This search covers 14 crystals that contain aluminium, and the aim is a bulk modulus of 208.9 GPa within 6.0 GPa. Candidates are calculated one by one with SevenNet-l3i5+D3(BJ) in SevenNet.

For each candidate, the volume per atom is already known from earlier calculations:

```
candidate    structure  volume per atom (Å³)
AlInO3             R32                 10.71
AlInCdO4           R3m                 12.49
GaAlN2            P3m1                 10.94
Al5SbAs2P2        Imm2                 22.86
AlInCu2Te4         I-4                 28.27
AlIn2N3           Immm                 11.34
ScAlCu2O4        P-3m1                 11.32
AlInP2           I-42d                 22.79
AlB5As6          P-6m2                 18.71
AlGa2N3           Immm                  9.10
YSc2AlO6         P-6m2                 12.36
MgZnAlGa3O8        R3m                 10.33
ZnAl2SnO6        P-3m1                 11.17
Al4GaP5            I-4                 20.19
```

The choice draws on earlier results for crystals that contain aluminium: those with a larger volume per atom mostly show a lower bulk modulus. A first calculation, for AlGa2N3, yields a bulk modulus of 236.7 GPa. This is too high, so a crystal with a larger volume per atom is next: AlIn2N3, with 11.34 Å³. It gives 209.7 GPa. With this result, the crystal sought has been found.